### Finding the share of Pd replaced by Au that gives SrPd2Ge2 (I4/mmm) a chosen volume per atom

The aim is to find the share of Pd replaced by Au at which SrPd2Ge2 (I4/mmm) has a volume per atom of 19.429 Å³, within 0.080 Å³. The runs were made with PBEsol in VASP. Calculations can be run only at the settings 0, 25, 50, 75 and 100 %, so the answer has to be taken from among these values.

The result of the first run, at 25 %, is 19.797 Å³. This lies above the target. To see which way the value moves, a second run is made at 50 %, which gives 20.150 Å³.

The change went the wrong way. A run at 0 %, on the other side, follows and gives 19.434 Å³. This is close enough to the target to fall within the tolerance, and the search finishes with three runs.